Among 9 crystals that contain magnesium, I searched for one whose maximum zone-centre phonon frequency without LO shift is 1524.68 cm⁻¹ to within 50.00 cm⁻¹. Each candidate was calculated separately with PBEsol in VASP. The mean nearest-neighbour distance of each candidate is known from earlier calculations and is listed below.

| candidate | structure | mean nearest-neighbour distance (Å) |
|---|---|---|
| Mg2SeS | P6_3mc | 2.479 |
| MgGaHC | P4/mmm | 2.188 |
| Mg2ZnCdTe4 | Pm | 2.712 |
| Mg2C3 | Pnnm | 1.673 |
| Mg2CdCu | Heusler | 2.841 |
| MgCd2AsP | P3m1 | 2.687 |
| Mg4Sc | I4/m | 3.076 |
| NaMg | Pmmn | 3.263 |
| MgMn3Te4 | P-43m | 2.721 |

Earlier results for crystals that contain magnesium link the two properties: a larger mean nearest-neighbour distance mostly means a lower maximum zone-centre phonon frequency without LO shift. I pick the candidate accordingly. I began with Mg2SeS, whose maximum zone-centre phonon frequency without LO shift I calculated as 382.72 cm⁻¹. The result is below the target. Next came Mg2C3, with a smaller mean nearest-neighbour distance of 1.673 Å, which gave 1744.43 cm⁻¹. To bring the value down, I picked MgGaHC, with a larger mean nearest-neighbour distance (2.188 Å), and got 758.29 cm⁻¹. After three runs, I am ending the search without a match. Based on the results so far and the rule guiding the search, the crystal I am looking for should have a mean nearest-neighbour distance between 1.673 Å and 2.188 Å, but none of the untried candidates falls in that range. The closest result was that of Mg2C3, with 1744.43 cm⁻¹.